Which of the crystals that contain silicon has the wanted band gap

Below, 10 crystals that contain silicon are examined one at a time until one has a band gap within 0.200 eV of 4.894 eV. Each band gap is calculated with PBEsol+U in VASP. The crystal structures were relaxed beforehand with a different method, r2SCAN. The following table lists the known mean atomic mass of each candidate.

| candidate | structure | mean atomic mass (u) |
|---|---|---|
| Si2GePbO8 | P3m1 | 38.67 |
| HfSiO4 | Imm2 | 45.10 |
| SiCO4 | Imm2 | 17.35 |
| TiSi2GeO8 | P3m1 | 25.39 |
| SiPbO3 | Amm2 | 56.66 |
| Cu2SiSe3 | Cc | 65.35 |
| TiSiO4 | Imm2 | 23.32 |
| SnSiO4 | Imm2 | 35.13 |
| SiGeO4 | Imm2 | 27.45 |
| HfSi3O8 | C222 | 32.56 |

Among crystals that contain silicon, a higher mean atomic mass has mostly gone with a smaller band gap in earlier results. We use this to pick the next candidate.

1. The search begins with Cu2SiSe3, and the result is 0.728 eV.
2. Since the value falls short of the target, HfSi3O8 was taken next because of its lower mean atomic mass of 32.56 u. The result is 4.698 eV.

This crystal meets the target of 4.894 eV, and the search stops after two runs.